I looked for the share of Ge replaced by Si that brings the lattice parameter a of BaZrAl4Ge4 (P2/m) to 6.9724 Å, within 0.0050 Å, using PBE in VASP 6.6.1. For reference, the setup only allows runs at 0, 25, 50, 75 and 100 %.

Starting at 0 %, the result is 7.0160 Å. That first value was too high, and because it came from the setting at the edge of the range, there's just one direction left to try. 25 % came next and gave 7.0047 Å. Going by a straight line through the previous two points, the target should be near 96 %. At 100 %, the nearest setting on offer, the result is 6.9226 Å. The linear estimate from the last two runs is about 55 %. I used the nearest available setting, 50 %, and got 6.9743 Å. This one is inside the tolerance, which ends the search.